### Locating a prescribed ionisation energy among films that contain silicon

Target: an ionisation energy of 5.085 eV within 0.030 eV. Candidates: 8 films that contain silicon. Calculations: PBE, GPAW, one at a time.

Band gap of the candidates, from earlier calculations:

| candidate | crystal structure | film | band gap (eV) |
|---|---|---|---|
| Si2Ge3Sn(010) | Imm2 | 12.3 Å, H-capped | 0.6 |
| TiSiC2(11-20) | P3m1 | 8.1 Å | 1.0 |
| Si3Ge2(001) | C2/m | 16.1 Å, H-capped | 0.9 |
| SiC(110) | zinc blende | 10.8 Å, H-capped | 1.8 |
| SiGe3(11-20) | R3m | 8.0 Å, H-capped | 1.1 |
| SiSn(100) | Pmma | 4.3 Å, H-capped | 0.3 |
| Si4SO7(110) | – | 12 Å, S at the surface | 3.4 |
| Si2GeC(100) | Pmn2_1 | 6.7 Å | 0.6 |

Among films that contain silicon, a larger band gap has mostly gone with a higher ionisation energy in earlier results. The choice of candidate follows this trend. First, SiGe3(11-20). Result: 4.554 eV. The result falls short of the target. Next: SiC(110), whose band gap is larger (1.8 eV). Result: 5.072 eV. This meets the target of 5.085 eV, so the search ends with this crystal.